Which of 15 crystals of space group Cmmm has a Debye temperature of 445.8 K, within 10.0 K? Candidates are calculated one after another with MACE-MPA-0, run in MACE 0.3.16. Listed below is the mean atomic mass of each candidate, known beforehand.

```
candidate,mean atomic mass (u)
SnSiO4,35
TaMoO4,57
Ba2SrSn3O9,57
MnNi5Pt2,92
Al6NiPt2Ru3,76
Hf3TiSi4,87
Al4Ni3Pt,60
Zr3VN4,48
LaCo4Ni,72
CoW7,168
Fe2CoNi9,58
NbAl6W,55
TiNb,70
TaAlO4,45
IrRu3O8,52
```

Among crystals of space group Cmmm, a higher mean atomic mass has mostly gone with a lower Debye temperature in earlier results. The choice is guided by this. Fe2CoNi9 is calculated first. Its Debye temperature comes out as 516.8 K. Above target, so the next candidate has a higher mean atomic mass: Al6NiPt2Ru3 at 76 u, giving 446.6 K. This crystal meets the target. The search was completed in two runs.